The effective electron mass of crystals that contain caesium: a targeted search

Among 8 crystals that contain caesium, a crystal is sought whose effective electron mass equals 0.298 mₑ to within 0.010 mₑ. Candidates are calculated one after the other with PBE in CP2K. All values refer to crystal structures that had been relaxed with r2SCAN in an earlier step.

The following table lists the minimum direct gap of the candidates, taken from earlier calculations.

```
candidate	structure	minimum direct gap (eV)
CsCu2I3	Cmcm	2.04
Cs2InAgF6	Fm-3m	2.10
CsAlSiO4	P6_3	4.87
CsCu2Cl3	Cmcm	1.77
Cs2SnCl6	Fm-3m	2.66
Cs2TiCl6	Fm-3m	2.28
CsTlCl3	Fm-3m	1.57
Cs2PtC2	P-3m1	1.25
```

Among crystals that contain caesium, a larger minimum direct gap has mostly gone with a larger effective electron mass in earlier results, and the search makes use of this. Starting with CsCu2Cl3, the calculation gives an effective electron mass of 0.414 mₑ. Since the value is too high, a candidate with a smaller minimum direct gap follows, namely CsTlCl3 with 1.57 eV. The calculation gives 0.300 mₑ. CsTlCl3 meets the target with 0.300 mₑ, after two runs.